The question is which biaxial strain in the (110) plane brings the maximum zone-centre phonon frequency without LO shift of CdGeP2 (I-42d) to 422 cm⁻¹, within 2 cm⁻¹. Calculations with HISS in the unnamed code answer it. The set of possible settings is limited to -3, -2, -1 and 0 %.

Run one is at −2 %. It gives 427 cm⁻¹. The value exceeds the target. One run cannot show which way to go. A second run at 0 % gives 412 cm⁻¹.

Fitting a straight line to the last two points puts the target at about −1.3 %. The run at −1 %, the nearest option, gives 419 cm⁻¹. No available setting hits 422 cm⁻¹ within the tolerance. The target lies between the results for −2 % and −1 %. The closest is −1 %, with 419 cm⁻¹. Interpolating linearly between −2 % and −1 % gives about −1.4 %.